**Searching crystals of space group I-4m2 that contain selenium for a wanted band gap**

The question was which of these 13 crystals of space group I-4m2 that contain selenium has a band gap of 1.430 eV, give or take 0.060 eV. I ran the candidates one by one with r2SCAN in VASP. Earlier calculations give the volume per atom for each candidate:

| candidate | volume per atom (Å³) |
|---|---|
| RbCa2AsSe | 40.8 |
| Y2CuPSe2 | 28.2 |
| ZnCd2Se3 | 26.7 |
| Hg5SeS4 | 26.9 |
| In2CuBiSe2 | 28.9 |
| SnBi2Se4 | 29.3 |
| Hg5TeSe4 | 30.8 |
| ZnCd4Se5 | 27.6 |
| Zn5Te4Se | 27.3 |
| Zn5TeSe4 | 23.8 |
| Al2AgAsSe2 | 24.1 |
| Cd5TeSe4 | 30.1 |
| Sc2AgAsSe2 | 27.8 |

Among crystals of space group I-4m2 that contain selenium, a larger volume per atom mostly goes with a smaller band gap. That guides the choice here. RbCa2AsSe came first, with a result of 0.664 eV. The result was below the target. So I went to a smaller volume per atom and chose Hg5TeSe4 (30.8 Å³). That gave 0.000 eV. That didn't follow the rule. The result for Hg5TeSe4 moved away from the target, so more than volume per atom matters here. I kept going. Since the result is too low, Zn5TeSe4 is taken next, with its smaller volume per atom of 23.8 Å³. It gives 1.577 eV. A linear estimate from the last two results points to a volume per atom near 24.5 Å³. The closest remaining candidate is Al2AgAsSe2 (24.1 Å³). The result was 1.413 eV. That matches 1.430 eV within the tolerance. This is the one. It took four runs.